This section finds, by revTPSS calculations in VASP 6.6.1, the pressure at which the change in volume per atom of RbBr (rock salt) comes within 0.60 % of −6.81 %. Calculations are available only at 1, 2, 3 and 4 GPa.

The first run, at 2 GPa, gives −11.81 %. The value falls short of the target. One run does not show which way to go, so the next is at 1 GPa, giving −6.97 %. This satisfies the tolerance for the target value −6.81 %, and the search ends after two runs.